My aim was to find a crystal among 12 crystals that contain titanium with a mean nearest-neighbour distance of 2.004 Å, allowing a deviation of 0.030 Å. Each candidate was calculated separately with r2SCAN in the unnamed plane-wave code.

For every candidate the mean atomic mass was known beforehand, as shown in the table.

```
candidate    structure  mean atomic mass (u)
TiSi3O8           Cmmm                  21.7
TiAlIrW          F-43m                 112.7
ZrTi3B8         P6/mmm                  26.8
Ti3Mo2            R-3m                  67.1
ZrTiN2O           I4mm                  36.6
SrTi2PbO6       Pmn2_1                  48.7
TiNb2GeC4         P3m1                  44.3
TiWC2             R-3m                  63.9
Ti2VSi4Ge2        C222                  44.9
ZrHfTi2O8         Pmm2                  41.1
TiTaAl2         I4/mmm                  70.7
Mg2ZrTi3O10         Cm                  27.7
```

Among crystals that contain titanium, a higher mean atomic mass mostly goes with a larger mean nearest-neighbour distance, according to earlier results. This helped me decide which candidate to try.

1. The search started with TiAlIrW, whose mean nearest-neighbour distance turned out to be 2.675 Å.
2. The value was too high. I therefore picked TiWC2, with a lower mean atomic mass of 63.9 u, and got 2.166 Å.
3. Using the last two results for a linear estimate, I expected the target at a mean atomic mass of about 48.4 u. Among the remaining crystals, SrTi2PbO6 with 48.7 u was the nearest, and its result was 2.014 Å.

So this is the crystal I was searching for, and I stopped at this point.